# Biaxial strain in the (111) plane as a handle on the mean nearest-neighbour distance of AlAs (zinc blende)

The goal is a mean nearest-neighbour distance of 2.4386 Å, within 0.0030 Å, for AlAs (zinc blende). The setting to adjust is the biaxial strain in the (111) plane, and each run uses PBEsol in GPAW 26.7.0. Keep in mind that calculations are possible at -2, -1, 0, +1 and +2 % only.

Starting at 0 %, the result is 2.4616 Å. So far the result is too high, and it is known that stretching a crystal usually moves its atoms apart. The search therefore continues with -1 % and obtains 2.4467 Å.

Taking a straight line through the last two points, the target falls at about -1.5 %. Running at the nearest setting, -2 %, gives 2.4324 Å. No setting meets the tolerance. The target of 2.4386 Å lies between the results for -2 % and -1 %, two neighbouring settings, but neither is close enough. The closer one is -2 %, with 2.4324 Å. A straight line between the two results reaches 2.4386 Å at about -1.6 %.